The target is a surface energy of 2.96 J/m², within 0.08 J/m². There are 14 films with (11-20) faces to choose from. Candidates are calculated one by one, using PBEsol in GPAW.

Earlier calculations give the mean nearest-neighbour distance of each candidate. The table lists them.

```
candidate         crystal structure    film  mean nearest-neighbour distance (Å)
CuCl(11-20)                wurtzite   7.5 Å                                2.235
TaWN2(11-20)                   P3m1   4.5 Å                                1.991
Ba2N(11-20)                    R-3m   3.9 Å                                2.486
GeSnPCl(11-20)                  R3m   5.9 Å                                2.476
YAlN2(11-20)                   R-3m   6.4 Å                                1.969
LiBC(11-20)                P6_3/mmc   6.9 Å                                1.734
GeTe(11-20)                     R3m  22.9 Å                                2.773
ZnCd2Te2S(11-20)               P3m1   8.6 Å                                2.539
Li2S(11-20)                P6_3/mmc   3.9 Å                                2.344
Li4PCl(11-20)                  R-3m   6.3 Å                                2.396
HfC(11-20)                   P6_3mc   9.5 Å                                2.158
MgSnN2(11-20)                   R3m   6.8 Å                                2.004
BaLiBi(11-20)                 P-6m2   4.9 Å                                2.908
ZnCdNCl(11-20)                  R3m   6.9 Å                                2.065
```

For films with (11-20) faces, earlier results link two properties. When the mean nearest-neighbour distance is larger, the surface energy is mostly lower. The search follows this trend. The first calculation is for Ba2N(11-20). It gives a surface energy of 0.23 J/m². That is too low. So the next crystal should have a smaller mean nearest-neighbour distance. The choice is LiBC(11-20), with a mean nearest-neighbour distance of 1.734 Å. It gives 2.98 J/m². The search ends here. This crystal is the one sought.